Question: at which biaxial strain in the (100) plane does the density of Ti2Nb2VN5 (I4mm) reach 6.665 g/cm³, within 0.020 g/cm³? Answered by calculations with PET-OMat-S in UPET. Runs can be made only at -2, -1, 0, +1 and +2 %.

Run 1 (0 %): 6.592 g/cm³.

Result so far: too low. Known relation: stretching a crystal usually lowers its density. Next setting accordingly: -1 %. Value: 6.670 g/cm³.

The target is 6.665 g/cm³, and this result is within the tolerance. Total: two runs.

For exactly 6.665 g/cm³, interpolation between runs points to about -0.94 %.